## Target band gap of InHO2 (Pmn2_1) and the corresponding biaxial strain in the (001) plane

The question is at which biaxial strain in the (001) plane the band gap of InHO2 (Pmn2_1) comes to 1.90 eV, within 0.01 eV. It was answered by calculations with PBE using VASP. Calculations can be performed only at the following settings: -3.6, -2.4, -1.2 and 0 %.

The search was begun at 0 %, where 1.75 eV was obtained. With the first run placed at the end of the range and its value found to be too low, the settings on one side were excluded. The calculation at -2.4 % followed and gave 1.90 eV. The value agrees with the target of 1.90 eV within the tolerance, and the search was therefore stopped after two runs.